**Screening crystals of space group Cc for a chosen mean nearest-neighbour distance**

The aim was to find, among 9 crystals of space group Cc, one whose mean nearest-neighbour distance is 2.622 Å to within 0.030 Å. I used PBE in VASP and calculated one candidate at a time. The table below gives the known mean atomic mass of every candidate.

```
candidate  mean atomic mass (u)
BaSbCl                     98.2
YNbMn2O6                   38.8
SnO2                       50.2
InAgTeS                    95.6
NbAsO5                     35.4
TiSiO4                     23.3
In5AsP3N                   75.6
YMg2VO6                    28.4
ScAlInN3                   38.1
```

For crystals of space group Cc, earlier results indicate that a higher mean atomic mass mostly goes with a larger mean nearest-neighbour distance, and I chose the candidates with this in mind. For the first candidate, YNbMn2O6, the mean nearest-neighbour distance is 2.001 Å. The result lies below the target, so the next candidate was In5AsP3N, with a higher mean atomic mass of 75.6 u. Its result is 2.437 Å. A straight line through the last two results puts the target at a mean atomic mass of about 91.2 u. Of the remaining candidates, InAgTeS comes closest (95.6 u), and it gives 2.612 Å. This crystal meets the target of 2.622 Å, and I ended the search here.